Using LDA in GPAW, runs at several settings of the pressure are made until the lattice parameter c of InAlSb2 (P-4m2) lies within 0.0200 Å of 6.2073 Å. The available settings are limited to 0, 2, 4 and 8 GPa.

We start at 0 GPa, which gives 6.2448 Å. So far the value is too high. The next setting, 2 GPa, is chosen on the side indicated by the fact that pressure usually shortens the lattice parameters, and it gives 6.1677 Å. The search ends without a match. Settings 0 GPa and 2 GPa are neighbours and bracket 6.2073 Å, yet both results fall outside the tolerance. The nearest result is 6.2448 Å, from 0 GPa, and a straight line between the two gives the target at roughly 1.0 GPa.